## Pressure as a means of fixing the band gap of ZrSnSeS3 (P3m1)

Target: a band gap of 0.330 eV ± 0.010 eV for ZrSnSeS3 (P3m1). Parameter varied: pressure. Method: PBE+D3(BJ), GPAW. Only the settings 0, 1.5, 3, 4.5 and 6 GPa are available for the calculations.

First setting: 0 GPa. Result: 0.456 eV. The first run used an end setting of the range and its result was too high, so only settings on one side remain. The next is 3 GPa, which gives 0.326 eV. With this result inside the tolerance, the search is concluded. By interpolation between the runs, the setting for exactly 0.330 eV is about 2.91 GPa.